The target is a formation energy of −0.89 eV/atom, with a tolerance of 0.08 eV/atom. We compute candidates from 15 crystals that contain vanadium one after the other, using PBE in CP2K 2026.2.

The table below lists the mean nearest-neighbour distance of each candidate from earlier calculations.

```
candidate,mean nearest-neighbour distance (Å)
Nb2VN3 (C2/m),2.1258
Hf3VO8 (Cm),1.9339
Ti2VSi5Ge (I4mm),2.6275
HfTi2VSi4 (Pmm2),2.5737
V2WGe6 (C222),2.6153
ZrVSiN (R3m),2.2391
VGaC2 (R3m),1.9161
NbVC2 (P4/mmm),2.1696
Li4VInO6 (Cm),1.8301
V3IrO6 (R3m),1.7633
Ta4VC5 (C2/m),2.1650
Nb2V4N3 (C2/m),2.0363
TaNb3V2C6 (C2/m),2.1557
Ti2TaVSi4Ge4 (C222),2.5722
V3RuO6 (R3m),1.7596
```

Among crystals that contain vanadium, a larger mean nearest-neighbour distance mostly goes with a higher formation energy, according to earlier results. We use this to pick the next candidate.

The first candidate is V3RuO6, and its formation energy comes out as −1.65 eV/atom.

To raise the result, we pick Hf3VO8, whose mean nearest-neighbour distance is larger at 1.9339 Å. The calculation gives −3.26 eV/atom.

The result for Hf3VO8 moves away from the target, against the rule of thumb. The mean nearest-neighbour distance is not all that counts. We continue the search. To raise the result, we pick Ti2VSi5Ge, whose mean nearest-neighbour distance is larger at 2.6275 Å. The calculation gives −0.30 eV/atom.

A straight line through the last two results puts the target at a mean nearest-neighbour distance of about 2.4892 Å. Among the remaining candidates Ti2TaVSi4Ge4 comes nearest (2.5722 Å), and it gives −0.36 eV/atom.

From a linear estimate through the last two points, the target lies at a mean nearest-neighbour distance of about 2.0837 Å. Nb2VN3, at 2.1258 Å, comes closest and returns −1.05 eV/atom.

Drawing a straight line through the last two results, we expect the target at a mean nearest-neighbour distance of about 2.2293 Å. The nearest candidate left is ZrVSiN (2.2391 Å), which yields −0.83 eV/atom.

The result lies within the tolerance. We take this crystal as the answer and end the search.